We used GPAW 26.7.0 with PBE0@PBE to work out which biaxial strain in the (110) plane gave AlB3N4 (P-4m2) a minimum direct gap of 5.407 eV, allowing 0.020 eV either way. Before any of this, the crystal structures had been relaxed with r2SCAN. Only the settings -3, -1.5, 0, +1.5 and +3 % are admissible for the calculations.

At +1.5 %, the starting point, the calculation gave 5.535 eV. Since the result was too high and one run said nothing about the direction, the next run went at +3 %. It came out at 5.553 eV. We had gone in the wrong direction, so we turned around and ran at 0 %, which gave 5.532 eV.

Since the last step had not gone far enough, we went on past it to -1.5 %. That gave 5.397 eV. This result was close enough to the target of 5.407 eV, and the search ended after four runs. Between the runs, an interpolation put exactly 5.407 eV at roughly -1.39 %.